Crystals that contain sulfur: selection by volume per atom

Which of 10 crystals that contain sulfur has a volume per atom of 17.0 Å³, within 0.4 Å³? The volume per atom is calculated for one candidate at a time with LDA in VASP 6.6.1.

The known mean atomic masses of the candidates are as follows.

```
candidate    structure  mean atomic mass (u)
Be3CdSe3S          R3m                 51.05
Lu2CdS4         spinel                 84.37
Al4Cd2Se5S3         Cm                 58.84
Ba2SeS          P4/mmm                 96.42
CdHgTeS            R3m                118.16
Li2GeS3             Cc                 30.45
Al3GaS6             R3                 34.30
Be5CdTe3S3        P3m1                 53.04
HfSnTe2S2           Pm                102.75
Zn3BeHg3S7         R3m                 73.67
```

In earlier results for crystals that contain sulfur, those with a higher mean atomic mass have mostly shown a larger volume per atom. The search makes use of this.

Starting with Be5CdTe3S3, one obtains 19.2 Å³. The result exceeds the target. The next candidate is therefore Al3GaS6, whose mean atomic mass is lower at 34.30 u, and it yields 17.0 Å³. That result is within the tolerance, and this crystal is therefore the one sought.